There are 10 crystals with the zinc-blende structure to choose from. We want one whose mean nearest-neighbour distance is 2.36 Å, to within 0.01 Å. The mean nearest-neighbour distance is calculated for each candidate in turn, with the unnamed code at the r2SCAN+D3(BJ)-ATM level.

Each candidate comes with a known mean atomic mass, shown here.

```json
[
  {"candidate": "GaSb", "mean atomic mass (u)": 95.74},
  {"candidate": "AlP", "mean atomic mass (u)": 28.98},
  {"candidate": "CdSe", "mean atomic mass (u)": 95.69},
  {"candidate": "GaP", "mean atomic mass (u)": 50.35},
  {"candidate": "InP", "mean atomic mass (u)": 72.90},
  {"candidate": "ZnTe", "mean atomic mass (u)": 96.49},
  {"candidate": "InAs", "mean atomic mass (u)": 94.87},
  {"candidate": "ZnSe", "mean atomic mass (u)": 72.18},
  {"candidate": "GaS", "mean atomic mass (u)": 50.89},
  {"candidate": "HgTe", "mean atomic mass (u)": 164.09}
]
```

Earlier results for crystals with the zinc-blende structure show a trend. Those with a higher mean atomic mass mostly have a larger mean nearest-neighbour distance. We use this to guide the choice. We start with GaS. The result is 2.51 Å. Above target. The next choice is AlP, with a lower mean atomic mass of 28.98 u. Its result is 2.36 Å. The result is close enough to the target. So this crystal is the one we wanted.